The target is a strain normal to the plane of -1.01 % for In5As3P2 (R3m), with a tolerance of 0.10 %. The setting varied is biaxial strain in the (11-20) plane, and each point is calculated with PET-OMAD-S in UPET. Runs are restricted to -1.5, -0.75, +0.75 and +1.5 %, with no intermediate settings possible.

Starting from +0.75 % gives -0.51 %.

The value so far is too high. Since a crystal that is stretched in a plane usually gets thinner across it, the next run uses +1.5 %, which gives -1.00 %.

This meets the target within the tolerance, which ends the search.